# Finding the pressure at which RbN3 (P4/mmm) reaches a target volume per atom

At which pressure does the volume per atom of RbN3 (P4/mmm) reach 15.20 Å³, within 0.20 Å³? This section answers the question with PET-MAD-S 1.6+D3(BJ) calculations in UPET. Calculations are available only at 0, 4, 8 and 12 GPa.

The search starts at 0 GPa, where the result is 19.13 Å³.

It is known that pressure lowers the volume per atom. Given a result that is too high, the search continued with 8 GPa, which gave 15.34 Å³.

This lies within the tolerance, and the search ends after two runs.